# Finding a target band gap among crystals with the wurtzite structure

This section records a search among 10 crystals with the wurtzite structure for one with a band gap of 7.50 eV, within 0.20 eV. Each candidate was calculated in turn with PBEsol in the unnamed plane-wave code.

Earlier calculations give the shortest interatomic distance of all candidates, as listed below.

```json
[
  {"candidate": "BeS", "shortest distance (Å)": 2.094},
  {"candidate": "AlAs", "shortest distance (Å)": 2.455},
  {"candidate": "BN", "shortest distance (Å)": 1.559},
  {"candidate": "InN", "shortest distance (Å)": 2.156},
  {"candidate": "BeO", "shortest distance (Å)": 1.644},
  {"candidate": "GaN", "shortest distance (Å)": 1.946},
  {"candidate": "CdTe", "shortest distance (Å)": 2.809},
  {"candidate": "CuI", "shortest distance (Å)": 2.569},
  {"candidate": "CuCl", "shortest distance (Å)": 2.273},
  {"candidate": "LiBr", "shortest distance (Å)": 2.514}
]
```

For crystals with the wurtzite structure, earlier results indicate that a larger shortest interatomic distance mostly goes with a smaller value of band gap, and I chose the candidates with this in mind. My first calculation was for CdTe. The result is 0.69 eV. Since the result is too low, the next candidate has a smaller shortest interatomic distance. I chose BeO (1.644 Å), which gives 7.45 eV. This crystal meets the target of 7.50 eV, and I ended the search here.